For Al3Pt2 (P-3m1), the strain along [0001] under uniaxial stress is varied until the mean nearest-neighbour distance comes within 0.001 Å of 2.522 Å, with each setting calculated in the unnamed code at the PBEsol level. No setting other than -0.5, 0, +0.5 and +1 % can be used in a run.

A first calculation at 0 % yields 2.515 Å. Because stretching a crystal usually moves its atoms apart and the current value is too low, +1 % is chosen for the next run. It yields 2.528 Å. The last two runs are joined by a straight line, which meets the target at roughly +0.54 %. A run at +0.5 %, the nearest available setting, yields 2.522 Å. This result is accepted as within the tolerance, and the search is concluded.